The question is which strain along [010] under uniaxial stress brings the effective hole mass of W3MoSe8 (Pmm2) to 0.865 mₑ within 0.008 mₑ. I calculate this with PBE in SIESTA 5.4.2. The geometries used here had been relaxed with PBE+D3(BJ) in advance. I can give results for 0, +1.2, +2.4 and +3.6 % only, since these are the settings at which runs are possible.

Starting at 0 %, I get 0.833 mₑ.

The first run uses the setting at one end of the range and gives a value that is too low. Only settings on one side remain, so +2.4 % comes next. It gives 0.927 mₑ.

A linear estimate from the last two runs puts the target near +0.8 %, so I run at +1.2 %, the closest available setting. It gives 0.870 mₑ.

It meets the target of 0.865 mₑ within the tolerance, so I made no further runs.

All runs mentioned so far are summarized below, in the order they were done.

| strain (%) | hole mass (mₑ) |
|---|---|
| 0 | 0.833 |
| 2.4 | 0.927 |
| 1.2 | 0.870 |